The biaxial strain in the (0001) plane at which the density of ZnHgSeS (P3m1) reaches 6.749 g/cm³, within 0.010 g/cm³, is sought by calculations with LDA in CP2K 2026.2. Calculations are available for -0.8, 0, +0.8 and +1.6 % only.

The search is started at +1.6 %, which gives 6.618 g/cm³. So far the value is too low. +0.8 % is tried next, since stretching a crystal usually lowers its density. It gives 6.684 g/cm³. From the last two runs, a straight line suggests about +0.01 %. The closest setting available is 0 %, which yields 6.751 g/cm³. The target is thus met within the tolerance after three runs.